Which number of layers gives MoSe2 (P6_3/mmc) a band gap of 0.89 eV, within 0.03 eV? Runs with LDA in FLEUR MaX-R8.1 settle it. All geometries come from an earlier relaxation with rev-vdW-DF2. Calculations can be done at 1, 2, 3 and 4 layers and at no other setting.

The search starts at 3 layers, with a result of 0.98 eV. The value is above the target. With one run the direction is unknown, so a second run follows at 4 layers. It gives 0.91 eV. The result lies within the tolerance, so no further run is needed.